Screening crystals of space group R-3m that contain silver by Fermi velocity

The question is which of 10 crystals of space group R-3m that contain silver reaches a Fermi velocity of 13.39 ×10⁵ m/s, within 0.40 ×10⁵ m/s. I compute the candidates one by one with PBEsol in SIESTA.

The table gives the volume per atom of each candidate, taken from earlier calculations.

| candidate | volume per atom (Å³) |
|---|---|
| NbAg | 17.180 |
| NiAg | 13.574 |
| AgW3 | 15.862 |
| AgInTe2 | 26.309 |
| AgAu | 17.005 |
| AlCoAg2 | 15.004 |
| Ag | 16.909 |
| ZnAg3 | 16.053 |
| AgSbTe2 | 27.656 |
| CoAg | 13.864 |

Earlier results for crystals of space group R-3m that contain silver show that those with a larger volume per atom mostly have a higher Fermi velocity. I used this to choose among the candidates.

Starting with AgAu, I obtain a Fermi velocity of 13.82 ×10⁵ m/s. That is too high, so I take a crystal with a smaller volume per atom next: Ag, with 16.909 Å³. It gives 13.47 ×10⁵ m/s. This crystal meets the target of 13.39 ×10⁵ m/s, which ends the search.